## Controlling the mean nearest-neighbour distance of LaAsP2 (C2/m) with the biaxial strain in the (010) plane: a worked exercise

Problem: at which biaxial strain in the (010) plane does the mean nearest-neighbour distance of LaAsP2 (C2/m) reach 2.4887 Å, within 0.0020 Å? We answer this with calculations using PET-OMat-S in UPET. The allowed settings are -3, -1.5, 0, +1.5 and +3 %, and no others.

A first calculation at +1.5 % yields 2.5089 Å. Physics helps here: stretching a crystal usually moves its atoms apart. The current value is too high. So we move to 0 %. Its result is 2.4994 Å.

The linear estimate is −1.7 %. Of the available settings, −1.5 % is nearest. It yields 2.4926 Å. We draw a straight line through the last two results. It meets the target near −2.4 %. We run at −3 %, the closest setting, and get 2.4874 Å. The tolerance is met. The search took four runs.